**Selection from crystals of four elements by band gap**

Using VASP with PBE0, the band gap was computed candidate by candidate to find which of 10 crystals of four elements comes to 2.5 eV within 0.1 eV. For every crystal, the structure entering these calculations had first been relaxed with PBEsol.

For each candidate, the known mean atomic mass is given in the following table.

| candidate | structure | mean atomic mass (u) |
|---|---|---|
| Li2TaNbO6 | C2 | 38.4 |
| ZrSnPb2O6 | P4mm | 72.0 |
| HfSi2SnO8 | I-4m2 | 40.1 |
| Hf2SiSnO8 | I-4m2 | 52.6 |
| Mg2Cd2TeSe3 | R3m | 79.7 |
| YScAl2O6 | P-3m1 | 28.4 |
| Sr2TaAlO6 | R-3 | 47.9 |
| ScAl2InSe6 | R3 | 68.8 |
| Zn3Cd2HgS6 | Pm | 67.8 |
| MgCd3Se2S2 | R3m | 72.9 |

Earlier results for crystals of four elements show that those with a higher mean atomic mass mostly have a smaller band gap. This trend guided the choice of candidates. The first candidate is Zn3Cd2HgS6, with a calculated band gap of 2.9 eV. As the value is above the target, MgCd3Se2S2 is chosen next for its higher mean atomic mass of 72.9 u, and it gives 2.6 eV. This matches 2.5 eV within the tolerance, and the search ends with this crystal.